The question was at which biaxial strain in the (111) plane YZn (CsCl type) would have a density of 5.69 g/cm³, to within 0.02 g/cm³. Calculations with PBEsol in the unnamed code were used to answer it. We were able to run the calculations at -2, -1, 0, +1 and +2 % and at no other settings.

At 0 %, the first calculation gave 5.87 g/cm³. At this point the value was too high. From physics, stretching a crystal usually lowers its density. Following this, +1 % was run next and gave 5.78 g/cm³. A straight line through the last two runs reached the target at about +2.0 %. The nearest available setting was +2 %, which gave 5.70 g/cm³. Since this lay within the tolerance, no further runs were needed, and three runs had been made in total.